The target is a strain normal to the plane of −0.33 % for AlN (zinc blende), with a tolerance of 0.07 %. We vary the biaxial strain in the (111) plane and compute each setting with PBE+D3(BJ)-ATM in the unnamed plane-wave code. We restrict the calculations to the settings -2, -1, +1 and +2 %, since the setup admits no others.

The first run, at −1 %, gives 0.36 %. The current value is too high. Since a crystal that is stretched in a plane usually gets thinner across it, the search moves to +2 %, which gives −0.70 %. Drawing a straight line through the last two results, we expect the target at about +1.0 %. The run at +1 %, the nearest setting, yields −0.35 %. The result meets the target of −0.33 % within the tolerance, so the search stops here.